The question was at which strain along [100] under uniaxial stress the density of TiTaCo6 (P4/mmm) reached 10.310 g/cm³, within 0.005 g/cm³. We answered it with PET-OMat-S calculations in UPET 0.3.1. The answer had to come from runs at -2, -1, 0, +1 and +2 %. Those were the only settings allowed.

The first run was at -2 %. It gave 10.364 g/cm³. Stretching a crystal usually lowers its density. The value so far was too high, so this fixed the side to search. We ran 0 % and obtained 10.313 g/cm³. That fell within the tolerance. No further run was needed.